Which of 15 crystals of space group Cm that contain phosphorus has a minimum direct gap of 0.8 eV, within 0.1 eV? We calculate the minimum direct gap one candidate at a time with PBE in GPAW 26.7.0.

Previous calculations supply the volume per atom for all candidates. We list them here.

| candidate | volume per atom (Å³) |
|---|---|
| Al2In3As4P | 26.24 |
| Al5InP6 | 21.73 |
| Al3BP4 | 18.49 |
| Al2In2BP5 | 20.66 |
| K4P3Br3 | 41.83 |
| Al6Sb2As3P | 25.10 |
| Al4InAs2P3 | 22.87 |
| AlIn3P4 | 24.80 |
| K4P3I3 | 47.83 |
| Al2GaPN2 | 13.89 |
| AlIn4AsP4 | 25.65 |
| Cs4P3Br3 | 53.07 |
| LiPSe2 | 20.87 |
| AlGa3AsP3 | 21.84 |
| Al6SbAs4P | 24.09 |

We choose candidates using a trend from earlier results for crystals of space group Cm that contain phosphorus: where the volume per atom is larger, the minimum direct gap is mostly larger. For Al4InAs2P3, the first candidate, we get 1.4 eV. Since the value is too high, we try Al2GaPN2, which has a smaller volume per atom (13.89 Å³). It gives 0.3 eV. A straight line through the last two results puts the target at a volume per atom of about 17.97 Å³. Of the crystals left, Al3BP4 comes nearest, with 18.49 Å³. It gives 0.8 eV. So this crystal is the one we look for, found after three runs.